**Finding a suitable density among crystals that contain hafnium**

The task is to find which of 10 crystals that contain hafnium has a density of 7.60 g/cm³, within 0.30 g/cm³. We shall calculate the density with SevenNet-l3i5 in SevenNet, taking one candidate after another. Before we start, here is the mean atomic mass of each candidate, which is known in advance.

```json
[
  {"candidate": "BaSrHf2O6", "structure": "P4/mmm", "mean atomic mass (u)": 68},
  {"candidate": "Hf3Co2Ge3", "structure": "Cmcm", "mean atomic mass (u)": 109},
  {"candidate": "BaSr2HfTi2O9", "structure": "P-3m1", "mean atomic mass (u)": 49},
  {"candidate": "Hf2CO", "structure": "R-3m", "mean atomic mass (u)": 96},
  {"candidate": "Hf2NbPb3O9", "structure": "P4/mmm", "mean atomic mass (u)": 81},
  {"candidate": "ZrHf2SnO8", "structure": "R3m", "mean atomic mass (u)": 58},
  {"candidate": "HfWC2", "structure": "R-3m", "mean atomic mass (u)": 97},
  {"candidate": "ZrHfS4", "structure": "P2_1/m", "mean atomic mass (u)": 66},
  {"candidate": "Hf8AlGa3", "structure": "P422", "mean atomic mass (u)": 139},
  {"candidate": "ZrHfCN", "structure": "P2_1/m", "mean atomic mass (u)": 74}
]
```

A helpful pattern from earlier results on crystals that contain hafnium is that a higher mean atomic mass usually comes with a higher density. We follow it when choosing.

We start with Hf2NbPb3O9, whose density comes out as 9.46 g/cm³.

Since the value is too high, we look for a lower mean atomic mass. ZrHfS4 has 66 u, and its result is 5.42 g/cm³.

Using a linear estimate from the last two results, the target should lie at a mean atomic mass of about 74 u. The nearest candidate left is ZrHfCN, at 74 u, which gives 9.88 g/cm³.

The last two results define a straight line that reaches the target at a mean atomic mass of about 70 u. BaSrHf2O6, with 68 u, is the closest of the remaining crystals, and it gives 7.75 g/cm³.

This lies within the tolerance, so we have found our crystal after four runs.